# Finding the biaxial strain in the (11-20) plane that gives TaNbN2 (P-3m1) a specified density

For TaNbN2 (P-3m1), the biaxial strain in the (11-20) plane is sought at which the density equals 11.722 g/cm³ within a tolerance of 0.020 g/cm³. The calculations are done with MS-B86bl in VASP. The settings for which runs can be made are limited to -0.75, 0, +0.75 and +1.5 %. Values between or beyond these cannot be calculated.

A first run is made at 0 %. It gives 11.618 g/cm³. The current value is too low. It is known that stretching a crystal usually lowers its density, so the search continues with -0.75 %, which yields 11.717 g/cm³. This is within the tolerance, and the search ends here.